Calculations with SevenNet-0, carried out in SevenNet for one candidate after another, are used to find which of 10 crystals of space group Pm has a bulk modulus of 145.3 GPa within 4.0 GPa. For every candidate the mean nearest-neighbour distance is already known from earlier calculations. The table below collects these values.

```
candidate       mean nearest-neighbour distance (Å)
La3Y3Nb2O14                                    2.13
Ba2Ca2LiMg3Zn4                                 3.06
Zr2TiNbSi4                                     2.55
Zr3PtSi4                                       2.57
CuAg5Sn2                                       2.91
HfCo2PdSi4                                     2.38
NiAg4PdSn2                                     2.83
Ni4Pt4Si7Ge                                    2.36
ZrHf2Ti3Al2Ni                                  2.69
AlGaSbAs                                       2.53
```

Within crystals of space group Pm, earlier results show the bulk modulus mostly falling as the mean nearest-neighbour distance rises, so that a larger mean nearest-neighbour distance points to a lower bulk modulus. This guides the selection.

We begin with ZrHf2Ti3Al2Ni, which gives 101.9 GPa. Since the value falls short of the target, the search moves to HfCo2PdSi4, whose mean nearest-neighbour distance of 2.38 Å is smaller. Its result is 145.5 GPa. The crystal sought is therefore this one, found within the tolerance of the target after two runs.